The biaxial strain in the (010) plane is sought at which Ge2SiN4 (P2_1/m) has a minimum direct gap of 3.02 eV within 0.02 eV. Each run is a PBE calculation in VASP. Calculations are available only at -2.4, -1.6, -0.8 and 0 %.

The first run, at 0 %, gives 2.58 eV. With the first run at an extreme setting giving too low a value, the search can continue on one side only. It continues with -1.6 %, which gives 2.90 eV. A linear estimate from the last two runs puts the target near -2.20 %. The closest setting available is -2.4 %, which gives 3.02 eV. The target 3.02 eV is met within the tolerance, which ends the search after three runs.